Which pressure gives CsCrP2Se7 (C2) a mean nearest-neighbour distance of 2.395 Å, within 0.002 Å? Calculations with PBE in VASP 6.6.1 will tell us. Our options for the calculation are 0, 0.5, 1, 1.5 and 2 GPa. Any answer has to be one of these.

First we try 2 GPa, which gives 2.358 Å. Here is the reasoning. The value is too low, and pressure usually brings the atoms closer together. Following that, we pick 1 GPa and get 2.373 Å.

Drawing a straight line through these two points, the target falls at roughly -0.47 GPa. We go to 0 GPa, the closest setting we can use, and get 2.396 Å. So we are within the tolerance of the target and can stop here.